### Finding the strain along [111] under uniaxial stress at which MgSe (rock salt) attains a chosen mean nearest-neighbour distance

I sought the strain along [111] under uniaxial stress at which the mean nearest-neighbour distance of MgSe (rock salt) reaches 2.697 Å within 0.001 Å, using PBEsol+D3 calculations in GPAW 26.7.0. Calculations can be carried out only at the following settings: -3, -2, -1 and 0 %.

I started the search at 0 %, which gave 2.705 Å.
Given that stretching a crystal usually moves its atoms apart, and that the value so far was too high, the appropriate next setting was -2 %. At this setting I found 2.696 Å.
This is close enough to 2.697 Å to fall within the tolerance, so no further runs were needed.
If I interpolate between the runs, I obtain about -1.78 % as the setting giving exactly 2.697 Å.